Candidates are drawn from 13 crystals of space group R-3m that contain palladium, and for each in turn the shear modulus is calculated with PET-OMat-S in UPET 0.3.1. The aim is a value of 56.3 GPa, within 3.0 GPa.

The following table gives, for each candidate, the formation energy as found in earlier calculations.

```
candidate   formation energy (eV/atom)
Ni2PdPt                           0.00
MnFeCo3Pd3                        0.02
NiPdSi4                          -0.26
LiY3Mg2Pd2                       -0.31
Fe2CoPd                           0.06
Cu3Pd2                           -0.03
PdRuSi4                          -0.28
Co3Pd2                            0.09
PdPtSi4                          -0.18
Co3Pd2Si10                       -0.36
TiPdSi4                          -0.30
Ni3Pd                             0.06
Zr2FePd3                         -0.44
```

Among crystals of space group R-3m that contain palladium, a higher formation energy has mostly gone with a higher shear modulus in earlier results, and the choice is guided by this.

1. The search begins with NiPdSi4, which gives 32.1 GPa.
2. With the result below the target, Cu3Pd2 follows, having a formation energy of -0.03 eV/atom, which is higher. Its result is 54.6 GPa.

That result is within the tolerance, and this crystal is therefore the one sought.